### Selection from films with (11-20) faces that contain phosphorus for a given density of states near the Fermi level

Goal: among 10 films with (11-20) faces that contain phosphorus, one with a density of states near the Fermi level of 0.551 states/eV per atom, within 0.020 states/eV per atom. Candidates run one by one with PBE in Quantum ESPRESSO.

Each candidate already has a calculated mean nearest-neighbour distance, listed below.

```
candidate       crystal structure                   film  mean nearest-neighbour distance (Å)
B4AsPN2(11-20)                R3m                  4.5 Å                                 1.62
GaInP2(11-20)                R-3m                  5.7 Å                                 2.56
VCoP2(11-20)             P6_3/mmc                  8.2 Å                                 2.22
Ti2PBr(11-20)               P-6m2                  8.4 Å                                 2.45
Ti2PN(11-20)                 R-3m                  7.9 Å                                 2.16
NbP(11-20)                WC type                  8.3 Å                                 2.49
VP(11-20)               NiAs type                 11.0 Å                                 2.34
Mo5P2C3(11-20)                  –  7 Å, P at the surface                                 2.22
InBP2(11-20)                 P3m1                  5.5 Å                                 2.10
MoP(11-20)                WC type                  9.7 Å                                 2.43
```

Among films with (11-20) faces that contain phosphorus, a larger mean nearest-neighbour distance has mostly gone with a higher density of states near the Fermi level in earlier results. The choice follows this.

Start with VP(11-20). Its density of states near the Fermi level is 0.896 states/eV per atom. The result is too high, so InBP2(11-20) follows, its mean nearest-neighbour distance smaller at 2.10 Å. Result 0.309 states/eV per atom. The value lies below the target, and a candidate with a larger mean nearest-neighbour distance is taken: Mo5P2C3(11-20) (2.22 Å), which gives 0.582 states/eV per atom. To bring the result down, Ti2PN(11-20) was tried, having a smaller mean nearest-neighbour distance of 2.16 Å. It gives 0.557 states/eV per atom. It is within tolerance, so this is the crystal sought.